For Si3N4 (P6_3/m) I looked for the share of Si replaced by Ge that gives a band gap of 2.5 eV, accepting a deviation of up to 0.1 eV. The calculations were done with PBEsol in the unnamed plane-wave code. For this check, calculations are possible at 0, 16.7, 50, 83.3 and 100 % only, and I cannot add intermediate settings.

A first calculation at 100 % yields 2.1 eV. I began at one end of the available settings. The value was too low, so the only settings left to try were on one side, and I continued with 50 %. It gave 3.2 eV. The straight line through the last two results meets the target at about 82 %. At 83.3 %, the closest setting, the result is 2.5 eV. That is within tolerance, so I stopped there.